This study identifies, by calculation, the share of Si replaced by Pb required for the lattice parameter c of Si3Ge4Sn (I-42m) to equal 12.100 Å within 0.060 Å. All runs use r2SCAN as implemented in the unnamed code. No settings other than 0, 33.3, 66.7 and 100 % were included in the calculations.

The search begins at 100 %, where the value is 12.583 Å.
With the extreme setting yielding an excessive value in the first run, the remaining candidates all lie on a single side. The subsequent calculation at 33.3 % returns 11.646 Å.
The last two runs, joined by a straight line, indicate a setting of about 66 %. The nearest available choice is 66.7 %, returning 12.103 Å.
The result agrees with 12.100 Å to within the tolerance, so the search ends here, after three runs in total.